**Pressure required for a given mean nearest-neighbour distance of Ga3InTeSe3 (P3m1)**

Target: a mean nearest-neighbour distance of 2.509 Å for Ga3InTeSe3 (P3m1), within 0.003 Å. Variable: pressure. Method: PBE+D3(BJ) in the unnamed plane-wave code. The settings at which a run can be performed are 0, 1.5, 3 and 6 GPa, and no intermediate values are available.

At 1.5 GPa, the first calculation yields 2.526 Å. The current value is too high. Since pressure usually brings the atoms closer together, the next run moves to 3 GPa, which gives 2.510 Å. This meets the target of 2.509 Å within the tolerance, and the search is complete after two runs.